# Picking from crystals of four elements the crystal closest to a target minimum direct gap

Which of these 13 crystals of four elements has a minimum direct gap of 0.9 eV, within 0.2 eV? We find out by calculating one candidate after another with LDA in Quantum ESPRESSO 7.5. Before these calculations, the structures had been relaxed with PBE. The mean atomic mass of every candidate is already known:

```
candidate,structure,mean atomic mass (u)
Na3NbH6O7,R3,16
ZrHf2SiO8,Cm,50
ZnCd2Te2S,Cm,96
Li2TaNbO6,Cm,38
Cs2AgAsCl6,Fm-3m,66
Li4TaSbO6,C2,36
Y2SiGeO7,Cm,36
Ti2SnPbO6,P4/mmm,52
YBi2ClO4,P4/mmm,76
Al4GaBN6,P3m1,23
BaSrZr2O6,Amm2,50
Sr2VIrO6,I4/m,51
YScGaN3,P3m1,41
```

Earlier results on crystals of four elements link the two properties. Where the mean atomic mass is higher, the minimum direct gap is mostly smaller, and this guides which candidate to try. Starting with BaSrZr2O6, we get a minimum direct gap of 3.4 eV. Too high, so we go to a higher mean atomic mass: YBi2ClO4 (76 u), which gives 1.5 eV. Above target. Next is ZnCd2Te2S, with a higher mean atomic mass of 96 u. Result: 0.4 eV. So this is where the search stops. Going by the results so far and the rule we used to pick candidates, the crystal we want should have a mean atomic mass between 76 u and 96 u. None of the untried candidates falls in that range. The closest we got was ZnCd2Te2S's, at 0.4 eV.